Screening point defects in crystals that contain sulfur for a given change in volume per atom

Using VASP 6.6.1 with r2SCAN+D3(BJ), the change in volume per atom is calculated for candidates from 12 point defects in crystals that contain sulfur, one at a time, until one reaches 3.22 % within 0.20 %. The candidates and their distance to the site's neighbours, as obtained in earlier calculations, are tabulated below.

```json
[
  {"candidate": "TiZnAs2S8", "crystal structure": "C2", "defect": "12.5% P", "mean distance to neighbours (Å)": 2.21},
  {"candidate": "HfPtSe2S2", "crystal structure": "Pm", "defect": "Br-doped, cell of 24 atoms", "mean distance to neighbours (Å)": 2.85},
  {"candidate": "MoS2", "crystal structure": "R3m", "defect": "Ta-doped, cell of 36 atoms", "mean distance to neighbours (Å)": 2.44},
  {"candidate": "MoSeS", "crystal structure": "P-6m2", "defect": "Ta-doped, cell of 24 atoms", "mean distance to neighbours (Å)": 2.44},
  {"candidate": "TiPtS4", "crystal structure": "P-3m1", "defect": "N-doped, cell of 24 atoms", "mean distance to neighbours (Å)": 1.94},
  {"candidate": "TaSn2SeS5", "crystal structure": "P3m1", "defect": "I-doped, cell of 36 atoms", "mean distance to neighbours (Å)": 2.95},
  {"candidate": "GeSnS4", "crystal structure": "P3m1", "defect": "25% Cl", "mean distance to neighbours (Å)": 2.68},
  {"candidate": "Ta2Se3S", "crystal structure": "P3m1", "defect": "I-doped, cell of 24 atoms", "mean distance to neighbours (Å)": 2.86},
  {"candidate": "HfNbS4", "crystal structure": "P-3m1", "defect": "Sc-doped, cell of 24 atoms", "mean distance to neighbours (Å)": 2.53},
  {"candidate": "Zn5SeS4", "crystal structure": "R3m", "defect": "25% P", "mean distance to neighbours (Å)": 2.36},
  {"candidate": "Zr2TiVS8", "crystal structure": "P-3m1", "defect": "Se-doped, cell of 36 atoms", "mean distance to neighbours (Å)": 2.57},
  {"candidate": "TiS3", "crystal structure": "P2_1/m", "defect": "25% Sc", "mean distance to neighbours (Å)": 2.63}
]
```

Among point defects in crystals that contain sulfur, a larger distance to the site's neighbours has mostly gone with a larger change in volume per atom in earlier results. This trend is used to choose which candidate to try.

Starting with Br-doped HfPtSe2S2 gives a change in volume per atom of 0.76 %.

With the value below the target, a candidate with a larger distance to the site's neighbours is needed, and I-doped TaSn2SeS5 (2.95 Å) gives 3.15 %.

This meets the target of 3.22 % to within tolerance, and the search among the crystals ends.